### Finding a crystal with a chosen minimum direct gap among crystals that contain cadmium

Which of 11 crystals that contain cadmium has a minimum direct gap of 1.18 eV, within 0.10 eV? I calculate the minimum direct gap candidate by candidate with PBE in GPAW 26.7.0. From earlier calculations I already have the mean nearest-neighbour distance for every candidate:

| candidate | mean nearest-neighbour distance (Å) |
|---|---|
| ZnCd3S4 (P-43m) | 2.446 |
| Cd2Pb2Se3S (Pm) | 2.875 |
| Cd4B3SbO10 (Cm) | 1.653 |
| ZnCd3Te2Se2 (P3m1) | 2.682 |
| Cs2CdFeC6N6 (Fm-3m) | 1.626 |
| Na2CdSnO4 (P-6m2) | 2.127 |
| Mg3CdO4 (Pm-3m) | 2.218 |
| ZnCd3Te4 (P-43m) | 2.753 |
| Cd4SeS3 (Cm) | 2.576 |
| KScCd2F8 (Cm) | 2.100 |
| Mg2CdTe2Se (P3m1) | 2.717 |

Among crystals that contain cadmium, a larger mean nearest-neighbour distance has mostly gone with a smaller minimum direct gap in earlier results. I let this guide my choice. The first candidate is Cd2Pb2Se3S, which gives 0.58 eV. Too low. The next candidate has a smaller mean nearest-neighbour distance: ZnCd3Te2Se2 (2.682 Å). The result is 0.25 eV. For ZnCd3Te2Se2, the value went the wrong way, contrary to the rule of thumb, so the mean nearest-neighbour distance does not decide everything. I go on. With the result below the target, I go to a smaller mean nearest-neighbour distance and calculate ZnCd3S4 (2.446 Å). It gives 1.21 eV. With this crystal the target is met, and I end the search after three runs.